Question: which of the 10 crystals of space group F-43m has an elastic constant C44 of 116.82 GPa, within 3.00 GPa? I calculate the elastic constant C44 with PBEsol in the unnamed plane-wave code, one candidate at a time. Table of volume per atom for the candidates, taken from earlier calculations:

| candidate | volume per atom (Å³) |
|---|---|
| MnCoIrGe | 12.7 |
| MnAlFeCo | 11.1 |
| Cu2AgSn | 15.5 |
| Fe2IrSn | 14.1 |
| InCu4Ag | 13.8 |
| Fe2RuSn | 13.8 |
| NbMnInCo | 14.1 |
| Ga7InSb8 | 29.3 |
| TiAlCuIr | 13.8 |
| HfGeO4 | 25.3 |

I go by a trend from earlier results for crystals of space group F-43m: the ones with a larger volume per atom mostly have a lower elastic constant C44.

I begin with Cu2AgSn and get 35.31 GPa. Since the value is too low, I pick MnAlFeCo, whose volume per atom is smaller at 11.1 Å³. Result: 169.11 GPa. Linear estimate: a volume per atom of about 12.8 Å³. Among the remaining crystals MnCoIrGe comes closest at 12.7 Å³. It gives 110.85 GPa. Stopping the search. The rule I followed, together with the results so far, points to a volume per atom between 11.1 Å³ and 12.7 Å³ for the crystal I am after. I have no untried candidate in that window. Of everything I computed, MnCoIrGe came closest, at 110.85 GPa.